Identification of a crystal with a prescribed maximum zone-centre phonon frequency without LO shift among crystals that contain barium

Which of 10 crystals that contain barium has a maximum zone-centre phonon frequency without LO shift of 950 cm⁻¹, within 30 cm⁻¹, is examined here with SevenNet-0 in SevenNet, the maximum zone-centre phonon frequency without LO shift being calculated for one candidate at a time.

Earlier calculations provide the volume per atom for each candidate, as summarized below.

```json
[
  {"candidate": "BaNaTiBiO6 (F-43m)", "volume per atom (Å³)": 13.87},
  {"candidate": "BaGa2 (P6/mmm)", "volume per atom (Å³)": 29.74},
  {"candidate": "BaCdFeH6 (F-43m)", "volume per atom (Å³)": 11.03},
  {"candidate": "BaPbO3 (cubic perovskite)", "volume per atom (Å³)": 16.56},
  {"candidate": "BaMnCoGe2 (Fdd2)", "volume per atom (Å³)": 20.85},
  {"candidate": "Ba2CaTi3O9 (P4/mmm)", "volume per atom (Å³)": 12.68},
  {"candidate": "Cs2BaV4O12 (P4/mmm)", "volume per atom (Å³)": 20.80},
  {"candidate": "BaZrO2F2 (R3m)", "volume per atom (Å³)": 15.20},
  {"candidate": "BaNaTi2O6 (P4/mmm)", "volume per atom (Å³)": 12.50},
  {"candidate": "Ba3GaPO7 (P6_3mc)", "volume per atom (Å³)": 18.71}
]
```

In earlier results for crystals that contain barium, crystals with a larger volume per atom were mostly found to have a lower maximum zone-centre phonon frequency without LO shift, and this was taken into account in choosing the next candidate.

The first crystal examined is BaGa2, and its maximum zone-centre phonon frequency without LO shift is 148 cm⁻¹. The value is too low, and Cs2BaV4O12, having a smaller volume per atom of 20.80 Å³, is therefore examined. It gives 956 cm⁻¹. This crystal is therefore the one that was sought, and the search was concluded after two runs.